Matching a target maximum atomic spin moment within crystals that contain oxygen

We search among 9 crystals that contain oxygen for a crystal with a maximum atomic spin moment of 4.66 μB, within 0.10 μB. We calculate the maximum atomic spin moment for one candidate at a time with PBE in CP2K. The geometries stem from an earlier relaxation at the PBEsol level.

The following table collects the density of states near the Fermi level of each candidate as obtained in earlier calculations.

| candidate | structure | DOS within 0.2 eV of the Fermi level (states/eV per atom) |
|---|---|---|
| La2VZnO6 | P4/mmm | 0.295 |
| La2AlFeO6 | P4/mmm | 0.257 |
| Sr2MgOsO6 | Fm-3m | 0.351 |
| La2ScVO6 | P4/mmm | 0.275 |
| Sc2MnSO3 | P-6m2 | 0.225 |
| KHf2FeO6 | Pmmm | 0.243 |
| La2ScRuO6 | I4/m | 0.414 |
| Sr2TiReO6 | Fm-3m | 0.406 |
| TiNbO4 | I-4m2 | 0.544 |

The choice of candidates follows a trend seen in earlier results for crystals that contain oxygen. In these, a higher density of states near the Fermi level usually comes with a smaller maximum atomic spin moment. Our first calculation, for Sr2TiReO6, gives 0.32 μB. The value falls short of the target. We therefore choose Sc2MnSO3, whose density of states near the Fermi level is lower at 0.225 states/eV per atom, and obtain 4.60 μB. This makes it the crystal sought, and the search stops here.